## Determination of the pressure that yields a target mean nearest-neighbour distance in Fe7Co4Ni3 (P4/mmm)

We determine the pressure at which the mean nearest-neighbour distance of Fe7Co4Ni3 (P4/mmm) reaches 2.4088 Å to within 0.0030 Å, using MEAM calculations performed with LAMMPS. In the present work, only the settings 0, 4, 8 and 16 GPa were accessible to calculation.

At 0 GPa, the first result is 2.4627 Å. The current value is too high. As pressure usually brings the atoms closer together, the appropriate next setting is 4 GPa, for which the calculation returned 2.4468 Å.

A linear estimate from the last two runs gives about 13.6 GPa. The nearest setting that can be used is 16 GPa, yielding 2.4069 Å. The result agrees with the target of 2.4088 Å within the tolerance, which concludes the search.